## Finding the pressure at which Na2PtO6 (R-3) attains a chosen minimum direct gap

The aim here is to find at which pressure the minimum direct gap of Na2PtO6 (R-3) comes to 1.41 eV, within 0.02 eV. I answer this with PBE calculations in Quantum ESPRESSO. Calculations can be carried out only at the following settings: 0, 1.5, 3 and 6 GPa.

I started the search at 0 GPa, which gave 1.30 eV. My first run, at an end of the range of settings, fell short of the target. With every remaining setting on one side of it, I continued with 3 GPa and obtained 1.50 eV. The last two runs, joined by a straight line, point to about 1.6 GPa. At 1.5 GPa, the closest available setting, I obtained 1.41 eV. This lies within the tolerance around the target of 1.41 eV, so I ended the search after three runs.